Search among 10 crystals that contain aluminium for a volume per atom of 28.17 Å³ (tolerance 0.60 Å³). Each candidate run separately, PBEsol+D3(BJ) in GPAW.

Candidates with their known mean atomic mass:

| candidate | mean atomic mass (u) |
|---|---|
| GaAlP2 (I-42d) | 40 |
| Al2GaB3P3N3 (P-62m) | 24 |
| Al4GaInAs6 (C222) | 62 |
| Al2BP3 (P3m1) | 26 |
| AlGa2Sb3 (P3m1) | 89 |
| AlBiO3 (cubic perovskite) | 57 |
| AlGaIn2As4 (P-42m) | 78 |
| AlGaIn2As2P2 (Cmm2) | 67 |
| Al2GaAsP2 (P3m1) | 43 |
| AlIn2Sb2P (P3m1) | 89 |

Among crystals that contain aluminium, those with a higher mean atomic mass have mostly had a larger volume per atom in earlier results, so the search uses mean atomic mass as a guide. Al2BP3 first. Result 17.10 Å³. Below target, so higher mean atomic mass next: AlGaIn2As2P2, mean atomic mass 67 u, gives 23.39 Å³. To bring the result up, AlGa2Sb3 is calculated next, with a higher mean atomic mass of 89 u. It gives 27.86 Å³. This crystal fits. No further candidates checked.